The aim here is to find the share of S replaced by Te at which Cd6SeS5 (Cm) has a bulk modulus of 59 GPa, give or take 1 GPa, using calculations with Stillinger-Weber in LAMMPS. The calculations can only be run at a fixed set of settings, however: 0, 20, 60, 80 and 100 %.

At 60 %, the starting point, the result is 49 GPa. So far the value is too low, and with a single run there is no telling which direction helps. At 80 %, the second run gives 46 GPa. Since the result moved the wrong way, 0 %, on the opposite side, comes next, with 60 GPa. That is within the tolerance, so the search stops here. Exactly 59 GPa would come at roughly 5.5 %, to judge by interpolating between the runs.

The table below lists every calculation described above, in the order in which it was carried out.

```
share replaced (%)	bulk modulus (GPa)
60	49
80	46
0	60
```